The objective was a density of 6.444 g/cm³ (tolerance 0.010 g/cm³) for Ti2InC (P6_3/mmc), adjusted through the biaxial strain in the (11-20) plane. Runs were done in UPET with PET-OMAD-S. The available runs covered -1.5, -0.75, 0, +0.75 and +1.5 %, and nothing in between or beyond.

The search started at 0 %, which gave 6.303 g/cm³. The last result was too low. The next setting, -1.5 %, was chosen on the side indicated by the fact that stretching a crystal usually lowers its density. It gave 6.447 g/cm³.

The run at -1.5 % gave 6.447 g/cm³, which met the target of 6.444 g/cm³. In total, two runs were needed. By interpolating between the runs, 6.444 g/cm³ itself corresponded to roughly -1.469 %.